**On finding a specified Debye temperature among crystals that contain gallium**

One of 9 crystals that contain gallium is to be identified whose Debye temperature comes to 227.27 K, within 10.00 K. The candidates are calculated in turn with PET-MAD-S 1.6 in UPET.

The mean nearest-neighbour distance of each candidate is known from earlier calculations and is listed in the following table.

```
candidate     structure  mean nearest-neighbour distance (Å)
GaIn2Sb3           P3m1                               2.7426
Al3Ga4N7            R3m                               1.9123
Al3Ga3AsP5         Pmm2                               2.3724
GaInAsN              Cm                               2.1525
Ga8Sb2As3P3          Pm                               2.4231
ScGa2In3N6           Cm                               2.0309
V2GaInO8            P-1                               1.8064
Ga2SnPbAs2P2         Cm                               2.5448
Al3Ga4As7           R3m                               2.4554
```

The selection relies on a trend found earlier for crystals that contain gallium: a larger mean nearest-neighbour distance mostly accompanies a lower Debye temperature.

Starting with Ga8Sb2As3P3, one obtains 331.94 K.

The result exceeds the target. The next candidate is therefore GaIn2Sb3, whose mean nearest-neighbour distance is larger at 2.7426 Å. Its result is 210.46 K.

The value lies below the target. Choosing a smaller mean nearest-neighbour distance, the next candidate is Ga2SnPbAs2P2 at 2.5448 Å, giving 249.19 K.

The three runs made did not yield the wanted crystal. Its mean nearest-neighbour distance is expected to lie between 2.5448 Å and 2.7426 Å, an estimate based on the results so far and on the rule that directed the search. Every untried candidate lies outside this interval. The closest value obtained was 210.46 K, for GaIn2Sb3.